Search for a target minimum direct gap among crystals of space group R3m

Which of 12 crystals of space group R3m has a minimum direct gap of 5.3 eV, within 0.1 eV? The minimum direct gap is calculated with mBJ in VASP 6.6.1, one candidate at a time. Structural relaxation was done separately, with r2SCAN, before these calculations. The mean atomic mass of each candidate is already known and is listed below.

```
candidate	mean atomic mass (u)
Zn4CdS5	53
CsIO3	62
NaGeI3	95
ZnS	49
Al5B2N7	18
MgZnO2	30
CdPbTeSe	132
Zn5Se4S	67
Mg2Zn5O7	35
Zn2HgS3	71
HgPbTeSe	154
Na3SbSeS3	46
```

Among crystals of space group R3m, a higher mean atomic mass has mostly gone with a smaller minimum direct gap in earlier results, and the search uses this as a guide. We start with Zn2HgS3, which gives 1.9 eV. The value is too low, so we turn to Al5B2N7, whose mean atomic mass is lower at 18 u. Its result is 5.3 eV. This result lies within the tolerance, so this crystal is the one looked for.